### On the shear strain between [001] and [110] required for a given mean nearest-neighbour distance of Bi2SeO2 (I4/mmm)

Calculations with AM05, performed in VASP, are used to determine the shear strain between [001] and [110] at which Bi2SeO2 (I4/mmm) attains a mean nearest-neighbour distance of 2.479 Å, to within 0.002 Å. The set of settings at which calculations were possible is limited to 0, +1.5, +3 and +4.5 %.

The first calculation, at 0 %, gives 2.505 Å.

A value that is too high at an extreme setting leaves only one direction open. Accordingly, +1.5 % was examined next, and it gave 2.492 Å.

A straight line through the preceding two runs meets the target at approximately +3.0 %. Since +3 % is the nearest setting available, the calculation is made there, giving 2.479 Å.

The target is thus reached within the tolerance, and the search ends here.